# Dependence of the volume per atom of AlRu (CsCl type) on share of Ru replaced by Ni

Problem: find the share of Ru replaced by Ni at which the volume per atom of AlRu (CsCl type) reaches 12.677 Å³ within 0.070 Å³. The volume per atom is calculated with PBE in VASP 6.6.1. Only the settings 0, 33.3, 66.7 and 100 % can be computed.

Starting at 0 %, the result is 13.543 Å³. An extreme setting was used first and gave a value above the target. The search is thus confined to the settings on the opposite side, of which 66.7 % is taken next. It yields 12.639 Å³. The result lies within the tolerance, so the search ends here. Linear interpolation between the runs places the exact value of 12.677 Å³ at about 63.9 %.